Among 15 crystals that contain oxygen, a crystal with a minimum direct gap of 7.750 eV is sought, with a tolerance of 0.200 eV. Each candidate is calculated in turn, using SCAN in VASP 6.6.1. Structural relaxation preceded these calculations and was done with PBEsol. For all candidates, the mean atomic mass is known in advance. It is listed in the following table.

```json
[
  {"candidate": "Zn2CdO3", "structure": "Cm", "mean atomic mass (u)": 48.53},
  {"candidate": "LiInO2", "structure": "I4_1/amd", "mean atomic mass (u)": 38.44},
  {"candidate": "KTiBiO4", "structure": "P4/nmm", "mean atomic mass (u)": 51.42},
  {"candidate": "ZrHfO4", "structure": "P2_1", "mean atomic mass (u)": 55.62},
  {"candidate": "LiHf2BiO6", "structure": "I-42m", "mean atomic mass (u)": 66.89},
  {"candidate": "Sr2ZrTiO6", "structure": "P4mm", "mean atomic mass (u)": 41.03},
  {"candidate": "LaNbPb2O6", "structure": "Fm-3m", "mean atomic mass (u)": 74.22},
  {"candidate": "SiGeN2O", "structure": "Cc", "mean atomic mass (u)": 28.95},
  {"candidate": "SiO2", "structure": "I4_1/amd", "mean atomic mass (u)": 20.03},
  {"candidate": "Mg2Cd3O5", "structure": "I-4m2", "mean atomic mass (u)": 46.58},
  {"candidate": "PbAsO3", "structure": "Fm-3m", "mean atomic mass (u)": 66.02},
  {"candidate": "Ba2TaAlO6", "structure": "P4/mmm", "mean atomic mass (u)": 57.86},
  {"candidate": "YNbO4", "structure": "P2/c", "mean atomic mass (u)": 40.97},
  {"candidate": "SnO2", "structure": "I4_1/amd", "mean atomic mass (u)": 50.24},
  {"candidate": "ZnCdSi2O6", "structure": "R3", "mean atomic mass (u)": 33.00}
]
```

Earlier results for crystals that contain oxygen show that those with a higher mean atomic mass mostly have a smaller minimum direct gap. This guides the choice of candidates.

The first candidate, ZrHfO4, gives 4.709 eV.

A result that is too low calls for a lower mean atomic mass. The candidate SiGeN2O has 28.95 u. It yields 4.308 eV.

Contrary to expectation, SiGeN2O lies further from the target. This shows that the mean atomic mass alone does not decide the outcome. Since the result is too low, SiO2 is chosen next for its lower mean atomic mass of 20.03 u. It yields 7.667 eV.

After three runs, SiO2 is found to meet the target, with 7.667 eV.